### Which pressure gives LaIrGe3 (I4mm) the wanted maximum zone-centre phonon frequency without LO shift

For LaIrGe3 (I4mm), the pressure is varied until the maximum zone-centre phonon frequency without LO shift comes within 1 cm⁻¹ of 260 cm⁻¹. All runs use PBE in the unnamed plane-wave code. Only 0, 2, 4 and 6 GPa can be used as settings.

Starting at 0 GPa gives a value of 247 cm⁻¹. An extreme setting was tried first. The value it gave was too low. Only one direction is left open. With 4 GPa, the value is 260 cm⁻¹. This lies close enough to the target of 260 cm⁻¹. The search stops after two runs.